**Finding the right lattice parameter a among crystals of the CsCl type**

We look for a crystal with a lattice parameter a of 3.37 Å, within 0.04 Å, among 10 crystals of the CsCl type, calculating one candidate after another with PBE in GPAW. For every candidate, the mean atomic mass is known in advance:

```
candidate  mean atomic mass (u)
NaI                          75
CoGe                         66
ZnAg                         87
TaRu                        141
InCu                         89
MnMo                         75
InBi                        162
HgTe                        164
LiPd                         57
CuSn                         91
```

Looking at earlier results for crystals of the CsCl type, a higher mean atomic mass generally comes with a larger lattice parameter a. This trend, limited to crystals of the CsCl type, shapes the search.

For InCu, the first crystal calculated, the lattice parameter a is 3.29 Å. Since the value is below the target, a crystal with a higher mean atomic mass comes next. CuSn, whose mean atomic mass is 91 u, yields 3.37 Å. This is the crystal being sought, so the search ends here.